Setting the volume per atom of NbO2 (Cm) by way of the share of O replaced by S

At which share of O replaced by S does the volume per atom of NbO2 (Cm) reach 17.40 Å³, within 0.40 Å³? Calculations with rVV10 in the unnamed code should answer this. Calculations can be done at 0, 25, 50, 75 and 100 % and at no other setting.

We start at 0 % and get 12.60 Å³.

We started at the end of the range, and the result came out too low. That leaves settings on one side only. Next is 50 %, which gives 17.13 Å³. That matches 17.40 Å³ within the tolerance, so no more runs are needed.